**The biaxial strain in its plane required for a prescribed mean nearest-neighbour distance in Mo2SeS3 (single layer)**

The aim is to find the biaxial strain in its plane at which the mean nearest-neighbour distance of Mo2SeS3 (single layer) equals 2.420 Å to within 0.001 Å. I use SCAN calculations carried out with VASP. For this question I was limited to 0, +0.5, +1 and +2 %.

My first run, at +1 %, gives 2.427 Å. At this point my result was too high. It is known that stretching a crystal usually moves its atoms apart, so the next setting I chose was +0.5 %, and it yielded 2.423 Å. The last two runs, joined by a straight line, put the target at roughly +0.12 %. At 0 %, the nearest available setting, I find 2.420 Å. This matches the target of 2.420 Å within the tolerance, so I stopped the search after three runs.